Question: at which pressure does the mean nearest-neighbour distance of Mo (bcc) reach 2.74 Å, within 0.01 Å? Answered by calculations with PBE in SIESTA. Available settings for the runs: 0, 5, 10 and 20 GPa. No other values can be run.

At 20 GPa the first run gives 2.68 Å. The value is too low. Pressure usually brings the atoms closer together, so the search moves to 10 GPa, which gives 2.71 Å. Straight-line estimate: 0.0 GPa. Next run at the nearest available setting, 0 GPa. Result 2.74 Å. That meets the target 2.74 Å within tolerance. Search stopped after three runs.